Search of crystals of three elements for a given effective hole mass

Target: an effective hole mass of 0.670 mₑ within 0.080 mₑ, among 12 crystals of three elements. Each candidate is calculated in turn with rSCAN in VASP. Earlier calculations give the following values of band gap for the candidates:

| candidate | band gap (eV) |
|---|---|
| CaPbP2 (I-42d) | 1.1 |
| ScTaO4 (Cmmm) | 3.0 |
| TlPbI3 (cubic perovskite) | 1.6 |
| SrHfO3 (I4/mcm) | 4.7 |
| CdSnP2 (P-4m2) | 0.3 |
| GaAlSb2 (P-4m2) | 0.7 |
| SrIn2Se4 (Cccm) | 2.2 |
| MgSiP2 (I-42d) | 1.6 |
| Al3As2P (P3m1) | 1.7 |
| Al4SbAs3 (P-43m) | 1.1 |
| GaAlAs2 (P-4m2) | 1.4 |
| MgZnSe2 (P3m1) | 2.2 |

For crystals of three elements, earlier results link a larger band gap mostly to a larger effective hole mass. The search uses this to choose candidates. The search starts with MgSiP2, whose effective hole mass comes out as 0.369 mₑ. This is too low, so a crystal with a larger band gap comes next: SrIn2Se4, with 2.2 eV. It gives 0.703 mₑ. With the result inside the tolerance of the target, this crystal is the one sought. The search took two runs.